Tuning the density of Cd3PbTe2Se2 (Pm) by biaxial strain in the (010) plane

This search looks for the biaxial strain in the (010) plane that brings the density of Cd3PbTe2Se2 (Pm) to 5.68 g/cm³. A deviation of up to 0.01 g/cm³ is accepted. All runs use PBE in VASP 6.6.1. Runs were possible only at the settings -2.4, -1.6, -0.8 and 0 %.

The starting point is 0 %. It gives 5.63 g/cm³. The value obtained so far is too low. Since stretching a crystal usually lowers its density, the search moves to -0.8 %. This run gives 5.68 g/cm³. The result falls within the tolerance. In total, the search took two runs.